# Finding the pressure that gives CsKMgSe2 (P-4m2) a target lattice parameter c

The task is to find the pressure at which CsKMgSe2 (P-4m2) has a lattice parameter c of 6.9875 Å, to within 0.0200 Å. The calculations use PBEsol in GPAW 26.7.0. Keep in mind that runs are possible only at 0, 1.5, 3 and 4.5 GPa.

We begin with 0 GPa, which gives 7.1438 Å. So far the result is too high. We know that pressure usually shortens the lattice parameters, and this tells us which side to move to. The next setting is 1.5 GPa, and it gives 7.0377 Å. The last step went the right way but not far enough, so we go further, to 4.5 GPa. This gives 6.8796 Å. The linear estimate from the two latest results is about 2.5 GPa. The closest setting to that is 3 GPa, which gives 6.9519 Å. The target of 6.9875 Å falls between the results for 1.5 GPa and 3 GPa, but both miss it by more than the tolerance. Of the two, 3 GPa is closer, giving 6.9519 Å. Interpolating linearly between them, we would reach 6.9875 Å at about 2.4 GPa.